The task is to pick out, among 14 crystals of three elements, one with a longitudinal speed of sound of 4.124 km/s, within 0.200 km/s. Each candidate is calculated in turn with PET-MAD-S 1.6 in UPET.

The mean atomic mass of all candidates is already available and is shown below.

```
candidate  structure  mean atomic mass (u)
CdHg3Te4       P-43m                 153.1
Zn6Sb3As        R-3m                  83.2
Na6BiAs        P-6m2                  52.7
Ga3SbAs2       I-4m2                  80.1
Ga2InSb3        P3m1                 103.3
BaSrF4        Pmn2_1                  50.2
Ta2NbN3        P-62c                  82.8
AlGa4As5       I-4m2                  68.0
LiAgCl2         Pmmn                  46.4
Si3Ge2Sn        Imm2                  58.0
Nb2VC3          Immm                  45.5
Ge2SnC3         Imm2                  50.0
GaB2P3          Imm2                  30.7
GaInF6           R-3                  37.3
```

The choice is guided by a trend seen in earlier results for crystals of three elements: those with a higher mean atomic mass mostly have a lower longitudinal speed of sound.

First in line is LiAgCl2, with a calculated longitudinal speed of sound of 3.812 km/s. The result falls short, which calls for a crystal with a lower mean atomic mass. The choice falls on GaInF6, at 37.3 u, and the calculation gives 4.030 km/s. This is within the tolerance of the target value, so this crystal is the answer.